### Picking one of the crystals of space group P4/mmm that contain oxygen by its mean nearest-neighbour distance

We search 12 crystals of space group P4/mmm that contain oxygen for a mean nearest-neighbour distance of 2.032 Å, allowing a deviation of 0.005 Å. The calculations, one candidate at a time, use MACE-MPA-0 in MACE.

To guide the choice, the table below lists the mean atomic mass of each candidate, which is already known.

| candidate | mean atomic mass (u) |
|---|---|
| MgCuO2 | 30 |
| La2CdSnO6 | 60 |
| K2NbSbO6 | 39 |
| KLaRu2O6 | 48 |
| InPb2SbO6 | 75 |
| La3TiAl2O9 | 44 |
| CsLaHf2O6 | 72 |
| Mg2AgH3O | 25 |
| Pr2MgSnO6 | 52 |
| Ba2LaTaCu2O8 | 61 |
| CuSn3O4 | 60 |
| KYSn2O6 | 46 |

Since earlier results for crystals of space group P4/mmm that contain oxygen show that those with a higher mean atomic mass mostly have a larger mean nearest-neighbour distance, we let the mean atomic mass guide our choice.

The first candidate is MgCuO2, and the calculation gives 2.117 Å.

The result lies above the target. Following the rule of thumb, we pick a crystal whose mean atomic mass is lower, namely Mg2AgH3O (25 u), and obtain 2.031 Å.

This matches the target of 2.032 Å, so the search stops after two runs.